We search 9 crystals of space group Fmmm that contain boron for a volume per atom of 11.719 Å³, within 0.100 Å³. Each candidate is calculated in turn with PBE in Quantum ESPRESSO. The mean atomic mass of each candidate is already known. It is listed below.

| candidate | mean atomic mass (u) |
|---|---|
| TaReB | 125.99 |
| FePtB | 87.25 |
| FeMoB | 54.20 |
| MnFeB | 40.53 |
| NbReB | 96.64 |
| FeNiB | 41.78 |
| ReWB | 126.95 |
| FeCoB | 41.86 |
| TiReB | 81.63 |

In earlier results for crystals of space group Fmmm that contain boron, mean atomic mass and volume per atom mostly rise together. We pick candidates with this in mind.

A first calculation on ReWB gives 12.022 Å³. Too high. Next is TaReB, whose mean atomic mass is lower at 125.99 u. The result is 12.573 Å³. The result for TaReB moved away from the target, against the rule of thumb. The mean atomic mass is not all that counts. The search continues. To bring the value down, a crystal with a lower mean atomic mass is chosen. This is NbReB (96.64 u), which gives 12.565 Å³. The result exceeds the target. We move to TiReB, with a lower mean atomic mass of 81.63 u, and get 11.783 Å³. This meets the target of 11.719 Å³. The search ends here.